### Pressure as a handle on the lattice parameter c of SiC (P3m1)

The goal is to find the pressure at which the lattice parameter c for SiC (P3m1) comes to 12.59 Å, within 0.01 Å. I ran PBE calculations in GPAW at several settings. Keep in mind that runs are only possible at 0, 1.5, 3 and 4.5 GPa, so the answer has to be one of those settings.

Starting at 0 GPa, the result is 12.68 Å. The value so far is too high. Since pressure usually shortens the lattice parameters, the next setting to try is 3 GPa, which gave 12.62 Å. From the last two runs, a linear estimate gives about 4.5 GPa. The next run is at 4.5 GPa, the closest setting available, and it gives 12.59 Å. That's within the tolerance, so the search is done.